Aim: the pressure that brings the lattice parameter c of VW2MoS8 (P3m1) to 23.40 Å, within 0.03 Å. Method: PBE+D3(BJ) in VASP. My calculations are restricted to the settings 0, 0.5, 1, 1.5 and 2 GPa, so I cannot evaluate any value in between.

Run 1 is at 0 GPa. It gives 23.93 Å. The result so far is too high. Since pressure usually shortens the lattice parameters, I move to 1 GPa, which gives 23.63 Å. I estimate the target at about 1.77 GPa with a straight line through the previous two runs. Running at 2 GPa, the nearest setting, I obtain 23.39 Å. The target of 23.40 Å is reached at 2 GPa, with 23.39 Å. This concludes the search after three runs.